The runs below seek the share of Se replaced by S at which GaCuSe2 (I-42d) has a maximum zone-centre vibration frequency of 301.3 cm⁻¹, within 6.0 cm⁻¹. All of them were carried out with PET-OMat-S in UPET. The settings available for runs are 0, 25, 50, 75 and 100 %, and each run uses exactly one of them.

The initial run is made at 100 % and gives 342.2 cm⁻¹. The search began at one end of the settings, where the result turned out too high. Only one direction was left open after that, and the following run, at 50 %, gave 318.3 cm⁻¹. A straight line through the last two runs reaches the target at about 14 %. The nearest available setting is 25 %, and the run there gives 304.0 cm⁻¹. The result falls within the tolerance around the target 301.3 cm⁻¹, which ended the search after three runs.